Among 14 crystals that contain nitrogen, a crystal with a minimum direct gap of 6.66 eV, within 0.20 eV, was sought by calculating the minimum direct gap of one candidate after another with G0W0@PBE in VASP 6.6.1. The atomic positions and cell shapes had been optimized beforehand with rVV10. For all candidates, the mean atomic mass is known beforehand, as shown below.

| candidate | mean atomic mass (u) |
|---|---|
| AlB2AsN2 (Cm) | 25 |
| AlN (wurtzite) | 20 |
| BN (rock salt) | 12 |
| GaB2PN2 (Cm) | 25 |
| AlN (zinc blende) | 20 |
| AlN (P6_3/mmc) | 20 |
| BN (wurtzite) | 12 |
| GaN (P6_3/mmc) | 42 |
| BN (P-6m2) | 12 |
| BN (Fmm2) | 12 |
| GaN (zinc blende) | 42 |
| AlB2PN2 (Cm) | 18 |
| BN (R3m) | 12 |
| BN (P6_3/mmc) | 12 |

The choice was guided by earlier results for crystals that contain nitrogen, in which a higher mean atomic mass usually accompanied a smaller minimum direct gap. Starting with AlN (wurtzite), the calculation gives a minimum direct gap of 5.53 eV. Too low a value calls for a lower mean atomic mass, so BN (rock salt), with 12 u, follows and gives 6.72 eV. This crystal is therefore the one that was sought, and the search ended there.